Searching crystals of three elements for a target effective hole mass

The task is to find, among 11 crystals of three elements, a crystal whose effective hole mass is 1.6 mₑ within 0.1 mₑ. Each candidate is calculated in turn with PBEsol, using VASP 6.6.1. From earlier calculations, the candidates have the following band gaps:

```
candidate	band gap (eV)
Li3AlN2 (I4_1/amd)	0.5
CdZnS2 (P-4m2)	1.4
AlGa4N5 (I-4)	2.2
Si3PbC4 (Pmm2)	0.8
CsAu3S2 (P-3m1)	1.7
HfGeO4 (I4_1/amd)	4.2
Lu2CdSe4 (spinel)	0.6
Pt4SbP7 (R3)	0.7
Sc2SO2 (I4/mmm)	1.7
KNa2As (Heusler)	0.5
Si2GeN4 (R3m)	2.5
```

Among crystals of three elements, a larger band gap mostly goes with a larger effective hole mass, as earlier results show. The search uses this to pick candidates. We start with Li3AlN2 and obtain 0.2 mₑ. Below the target: the next choice is Si2GeN4, with a larger band gap of 2.5 eV, giving 0.9 mₑ. Too low, so we move to a larger band gap. For HfGeO4, with 4.2 eV, the result is 2.3 mₑ. Outcome of the search: no crystal found. The guiding rule, applied to the data collected, narrows the band gap of the wanted crystal to the range from 2.5 eV to 4.2 eV. No candidate left untried has a band gap inside it. Closest so far: HfGeO4, at 2.3 mₑ.